Finding the biaxial strain in the (0001) plane that gives Ag3AsSe3 (R3c) a chosen band gap

For Ag3AsSe3 (R3c), the question is at which biaxial strain in the (0001) plane the band gap reaches 1.217 eV, within 0.010 eV. Calculations with mBJ in VASP answer it one run at a time. The crystal structures used here had been relaxed beforehand with a different method, r2SCAN. It helps to keep in mind that the calculations cover just -1.5, -0.75, 0, +0.75 and +1.5 %, and nothing beyond these settings.

A first calculation at 0 % yields 1.164 eV. The value is below the target, but from one run we cannot yet tell which way the setting should change. A second run at -1.5 % gives 1.045 eV. A straight line through the last two runs reaches the target at about +0.67 %. The nearest available setting is +0.75 %, which gives 1.219 eV. With this, the target of 1.217 eV is met within the tolerance, and no further runs are needed.